The aim was to find the pressure at which the minimum direct gap of GaInAg2S4 (I-4) reached 0.73 eV, within 0.01 eV. This was determined by calculations with PBE in ABINIT. Runs were possible only at the following settings: 0, 1, 2 and 4 GPa.

A first calculation was carried out at 0 GPa and gave 0.61 eV.

Since the first run already lay at an end of the range and fell below the target, the remaining choices lay on a single side. The search moved to 2 GPa, where the result was 0.67 eV.

A linear estimate put the target at approximately 4.0 GPa. The closest setting that could be used was 4 GPa, where the result was 0.73 eV.

This met the target of 0.73 eV within the tolerance, and no further runs were made.